At which pressure does the Fermi velocity of TiCu (P4/nmm) reach 4.206 ×10⁵ m/s, within 0.020 ×10⁵ m/s? To answer this, calculations with LDA in Elk are run at several settings. It should be kept in mind that the geometries come from a prior relaxation with PBEsol. Runs can be made at 0, 4, 8 and 16 GPa, but not at values in between or beyond these.

A first calculation at 0 GPa returns 3.855 ×10⁵ m/s. An extreme setting was used for the first run, and the value it produced is too low. This leaves settings on one side only, and the natural next step is 8 GPa. That run gives 4.040 ×10⁵ m/s. If the last two results are joined by a straight line, the target falls at about 15.2 GPa. The closest setting on offer is 16 GPa, which gives 4.196 ×10⁵ m/s. That is within the tolerance around the target of 4.206 ×10⁵ m/s, which brings the search to an end.